Solution: tuning the lattice parameter a of ZrGa2 (Cmmm) through the share of Ga replaced by Zn

I search for the share of Ga replaced by Zn at which the lattice parameter a of ZrGa2 (Cmmm) comes to 3.9951 Å, accepting a deviation of 0.0010 Å. Each run is a PBE calculation in GPAW. The settings available to me are 0, 4.17, 6.25 and 12.5 %, and nothing in between.

A first run at 0 % yields 4.0154 Å. Starting from the extreme setting gave a value that is too high, so I move inward to 4.17 %. The result is 4.0065 Å. A linear estimate from the last two runs puts the target at about 9.5 %. I use the nearest setting, 12.5 %, and obtain 3.9947 Å. This is within the tolerance, so the search ends here after three runs.